The task is to find the share of Tc replaced by Co at which the density of Tc (hcp) reaches 11.048 g/cm³, within 0.100 g/cm³. This is determined by calculations with MACE-MPA-0 in MACE. Permitted settings for the runs: 0, 25, 50, 75 and 100 %.

The search starts at 75 %, with a result of 9.773 g/cm³. The result falls short of the target. A second run at 25 %, needed to establish the direction, yields 10.809 g/cm³. Continuing in the same direction, a run at 0 % gives 11.082 g/cm³. The result is within the tolerance, so no further runs are needed. Total: three runs. An interpolation between the runs places the exact value of 11.048 g/cm³ near 3.1 %.